The task: find the biaxial strain in the (010) plane at which FeB2 (Pnma) has a strain normal to the plane of -0.442 %, within 0.080 %. We use r2SCAN in VASP 6.6.1 for each run. Keep the available settings in mind. They are -2, -1, +1 and +2 %, and nothing in between.

First run: at -1 %, we get 0.426 %. With the value too high, we look to what we know: a crystal that is stretched in a plane usually gets thinner across it. This points to +1 %, which gives -0.402 %. That falls within the tolerance. We are done after two runs.